Setting the density of PbO (P4/nmm) by biaxial strain in the (110) plane

The aim here is to find the biaxial strain in the (110) plane at which PbO (P4/nmm) has a density of 9.6 g/cm³, give or take 0.1 g/cm³. Each run uses r2SCAN+rVV10 in the unnamed code. Runs can be done only at -1.5, 0, +1.5 and +3 %, and at no other settings.

First up is +3 %, giving 8.9 g/cm³. 0 % comes next, because the value is too low and stretching a crystal usually lowers its density. This run gives 9.3 g/cm³.

Drawing a straight line through the last two results puts the target near −2.2 %. We run the nearest available setting, −1.5 %, and get 9.6 g/cm³. That is within tolerance of the target, so the search stops here after three runs.